**Finding a crystal with a given volume per atom among crystals of space group P3m1**

Our task is to find a crystal. It should have a volume per atom of 16.578 Å³, within 0.900 Å³. The candidates are 14 crystals of space group P3m1, and we calculate them one by one with PET-MAD-S 1.6 in UPET.

Before starting, look at the mean atomic mass. The table gives it for all candidates.

```json
[
  {"candidate": "KNa3Au8", "mean atomic mass (u)": 140.32},
  {"candidate": "CsTiTlF6", "mean atomic mass (u)": 55.46},
  {"candidate": "Ga5BAs2N4", "mean atomic mass (u)": 47.11},
  {"candidate": "Al2SbAsP2", "mean atomic mass (u)": 52.10},
  {"candidate": "ZnCdHg4Te4S2", "mean atomic mass (u)": 129.56},
  {"candidate": "InCuAuSn", "mean atomic mass (u)": 123.51},
  {"candidate": "YScAlN3", "mean atomic mass (u)": 33.81},
  {"candidate": "MgCu5Se3S3", "mean atomic mass (u)": 56.26},
  {"candidate": "In4Sb2AsP", "mean atomic mass (u)": 101.09},
  {"candidate": "Ga5In3Sb8", "mean atomic mass (u)": 104.20},
  {"candidate": "MgCdTe2", "mean atomic mass (u)": 97.98},
  {"candidate": "GaInBiSb", "mean atomic mass (u)": 128.82},
  {"candidate": "GaBAsP", "mean atomic mass (u)": 46.61},
  {"candidate": "Al2Ga3BiN6", "mean atomic mass (u)": 46.35}
]
```

Earlier work on crystals of space group P3m1 gives us a hint. If the mean atomic mass is higher, the volume per atom is mostly larger as well. We follow this hint when choosing. The search starts at Al2Ga3BiN6. There the volume per atom is 12.301 Å³. The value lies below the target. The next candidate should have a higher mean atomic mass. MgCu5Se3S3 has 56.26 u, and it gives 19.489 Å³. A straight line through the last two results puts the target at a mean atomic mass of about 52.25 u. Of the remaining candidates, Al2SbAsP2 comes nearest (52.10 u), and it gives 24.549 Å³. The result for Al2SbAsP2 is a surprise. It lies further from the target, although the mean atomic mass suggested otherwise. The mean atomic mass is not the only factor. The search continues. Since the result is too high, the next candidate has a lower mean atomic mass. This is GaBAsP, with 46.61 u. Its result: 16.791 Å³. So this crystal matches the target of 16.578 Å³. We can stop the search now.